**Selecting a candidate by effective hole mass from crystals of space group I4/mmm that contain oxygen**

To find which of 14 crystals of space group I4/mmm that contain oxygen reaches an effective hole mass of 0.359 mₑ (within 0.040 mₑ), candidates were run one by one with PBEsol in the unnamed code. For each candidate, the band gap is already known from earlier calculations:

| candidate | band gap (eV) |
|---|---|
| Na2La2Si3O10 | 2.759 |
| In2Pb3O5F2 | 1.873 |
| K2La2Si3O10 | 2.685 |
| KAgO | 1.549 |
| Sc2SeO2 | 1.150 |
| Ti2Pb3O7 | 1.443 |
| Zr2Pb3O7 | 2.016 |
| Na2La2Zr3O10 | 3.242 |
| Sr2SiO4 | 4.152 |
| Ba8P4H2O | 0.565 |
| Ba3Ga2O6 | 0.960 |
| Li2La2Si3O10 | 2.828 |
| Ba3Sc2O6 | 2.078 |
| SiPb2O4 | 1.377 |

Among crystals of space group I4/mmm that contain oxygen, a larger band gap has mostly gone with a larger effective hole mass in earlier results, and the search uses this as a guide. A first calculation for Na2La2Si3O10 returns 1.287 mₑ. Too high. Moving to a smaller band gap, the next candidate is Ti2Pb3O7 (1.443 eV), which gives 0.441 mₑ. From the last two results, a linear estimate calls for a band gap of roughly 1.315 eV. Next is SiPb2O4, with 1.377 eV, returning 0.802 mₑ. Against expectation, SiPb2O4 lands further from the target. Band gap alone does not decide the outcome, and the search goes on. With the result too high, the search moves to Ba8P4H2O, whose band gap is 0.565 eV, a smaller value. It yields 0.346 mₑ. Since this crystal fits, the search stops after four runs.